## Finding the pressure that gives OsTcO6 (P4/mmm) its desired lattice parameter a

At which pressure does the lattice parameter a of OsTcO6 (P4/mmm) reach 5.2449 Å, within 0.0050 Å? Calculations with PET-MAD-S 1.6 in UPET 0.3.1 are used to answer this question. Calculations are available only at the following settings: 0, 4, 8 and 16 GPa.

The search begins at 0 GPa, where the result is 5.2745 Å. It is well established that pressure usually shortens the lattice parameters. As the current result was too high, the setting 8 GPa was the sensible next choice, and it returned 5.2184 Å. The two latest results, joined by a straight line, suggest about 4.2 GPa. At 4 GPa, the closest available value, the calculation gives 5.2454 Å. This meets the target within the tolerance, and three runs were needed in all.